**Searching crystals that contain oxygen for a wanted density**

From 10 crystals that contain oxygen, find one with a density of 6.353 g/cm³, to within 0.200 g/cm³. Candidates are calculated singly with PBE+D3(BJ) in CP2K 2026.2. Known in advance is the mean atomic mass of every candidate:

| candidate | mean atomic mass (u) |
|---|---|
| BPO4 (I222) | 17.63 |
| BaAlBO3F2 (P-62c) | 32.64 |
| BiClO (P4/nmm) | 86.81 |
| SiO2 (C2) | 20.03 |
| LiInO2 (R-3m) | 38.44 |
| Li2CdGeO4 (C2/m) | 32.86 |
| CaZnC2O6 (R-3) | 22.55 |
| Ag6BrClO2 (P4/mmm) | 79.46 |
| BaCdO2 (P4/mmm) | 70.43 |
| CaCuSnO4 (I4mm) | 40.90 |

For crystals that contain oxygen, earlier results suggest that a higher mean atomic mass mostly comes with a higher density. The candidates are picked with this in mind. Starting with BiClO, the result is 7.604 g/cm³. The result lies above the target, so Ag6BrClO2, whose mean atomic mass is lower at 79.46 u, is tried. It gives 7.291 g/cm³. That is too high, so a crystal with a lower mean atomic mass comes next: BaCdO2, with a mean atomic mass of 70.43 u. It gives 6.454 g/cm³. That matches the target of 6.353 g/cm³, and the search stops after three runs.